# Which of the crystals of four elements has the wanted minimum direct gap

The question was which of 10 crystals of four elements had a minimum direct gap of 4.616 eV, within 0.030 eV. We calculated the minimum direct gap one candidate at a time, with PBEsol+D3 in SIESTA. The crystal structures had been relaxed with PBEsol before these calculations.

Each candidate came with a known mean atomic mass, shown below.

| candidate | structure | mean atomic mass (u) |
|---|---|---|
| LiH2BrO | Cmcm | 21 |
| Zn2CdSe2S | P3m1 | 72 |
| LiGa2AgS4 | I-42m | 48 |
| Al3SbAsP | Imm2 | 51 |
| MgZn2Cd3Te6 | P3m1 | 105 |
| SiGeSn2O8 | I-4 | 39 |
| AlGa5As4P2 | R3 | 61 |
| Ag2BiSbS4 | C2/m | 84 |
| Al2GaAsP2 | Cm | 43 |
| SiGe2SnO8 | Immm | 35 |

The choice followed earlier results for crystals of four elements. In these, the minimum direct gap was mostly smaller where the mean atomic mass was higher.

We started with MgZn2Cd3Te6. It gave 0.999 eV. The value fell short, so we moved to a lower mean atomic mass. LiH2BrO, at 21 u, gave 4.608 eV. That was within the tolerance, so this crystal was the one sought. No more crystals were tried.